We have 8 crystals of space group R-3m that contain oxygen and want one with a minimum optical phonon frequency of 30.24 cm⁻¹, give or take 7.00 cm⁻¹. Each candidate gets its own LDA calculation in CP2K 2026.2. The following table gives the known mean atomic mass of each candidate.

| candidate | mean atomic mass (u) |
|---|---|
| GaAgO2 | 52.4 |
| Ca3ZnO4 | 31.2 |
| ScTlO2 | 70.3 |
| LaAgO2 | 69.7 |
| KScO2 | 29.0 |
| Ti2CO | 30.9 |
| CuO2 | 31.8 |
| CoNiO2 | 37.4 |

Earlier results for crystals of space group R-3m that contain oxygen show that those with a higher mean atomic mass mostly have a lower minimum optical phonon frequency. This trend guides the choice of candidates. We begin with Ca3ZnO4, which gives 80.16 cm⁻¹. Since the value lies above the target, we choose CoNiO2 for its higher mean atomic mass, 37.4 u. Its result is 195.80 cm⁻¹. Against expectation, CoNiO2 takes the result further from the target. The mean atomic mass clearly does not settle everything, and the search goes on. To bring the value down, we try LaAgO2, with a mean atomic mass of 69.7 u, which is higher. It returns 87.22 cm⁻¹. To bring the value down, we try ScTlO2, with a mean atomic mass of 70.3 u, which is higher. It returns 31.40 cm⁻¹. With that, the search finds its crystal and ends.